# Searching among crystals that contain indium for a chosen transverse speed of sound

Among 13 crystals that contain indium, the aim is one with a transverse speed of sound of 3.36 km/s, give or take 0.10 km/s. The transverse speed of sound is calculated with PET-OMAD-S+D3(BJ) in UPET for one candidate after another. Each candidate's volume per atom has been calculated before, and the values are listed below.

| candidate | volume per atom (Å³) |
|---|---|
| AlIn3As4 (Pmm2) | 26.0 |
| ScGa2In3N6 (C2/m) | 11.1 |
| YGaIn4N6 (P-3m1) | 12.1 |
| Sc2AlIn2N5 (R3m) | 10.9 |
| YSc2InN4 (P4mm) | 12.1 |
| ScAl4GaIn2N8 (Cm) | 12.0 |
| ZnIn2Se4 (Ama2) | 25.2 |
| YInB2N4 (R3m) | 10.6 |
| Al4In3As4P3 (R3m) | 23.3 |
| GaInSb2 (Ima2) | 30.4 |
| Al3InAs2N2 (C2) | 16.2 |
| Sc2AlInN4 (Cm) | 10.6 |
| InAs (wurtzite) | 27.4 |

Earlier results for crystals that contain indium show that those with a larger volume per atom mostly have a lower transverse speed of sound, which helps guide the choice.

To begin, InAs is calculated. Its transverse speed of sound is 2.03 km/s.

Since the value is below the target, Al3InAs2N2 follows, its volume per atom of 16.2 Å³ being smaller. It returns 3.32 km/s.

This crystal fits, and the search ends here.